Among 15 crystals of space group Cm that contain antimony, I searched for one with a density of 5.32 g/cm³, within 0.04 g/cm³. The calculations used SevenNet-0 in SevenNet, one candidate per run.

The candidates and their known mean atomic mass:

```
candidate      mean atomic mass (u)
Al3Ga3Sb2As4                     69
GaIn4Sb2As3                     100
CuAgSi4Sb6                       85
Ga2InSb3                        103
GaAlSb2                          85
Al4Sb3As                         69
AlIn4SbP4                        73
In6SbAsP4                        84
Ga3InSb2As2                      90
AlB5Sb6                          68
Ge2Sb2Te3Se2                    103
AlIn3Sb2P2                       85
AlGa5Sb5As                       88
AlGa2InSb4                       96
Ge2Sb2TeSe2S2                    82
```

I went by a trend seen in earlier results for crystals of space group Cm that contain antimony. Those with a higher mean atomic mass mostly have a higher density. GaAlSb2 came first. Its density is 4.68 g/cm³. That is too low. So the next candidate has a higher mean atomic mass: Ga2InSb3, at 103 u. It gives 5.33 g/cm³. So this is the crystal that meets 5.32 g/cm³.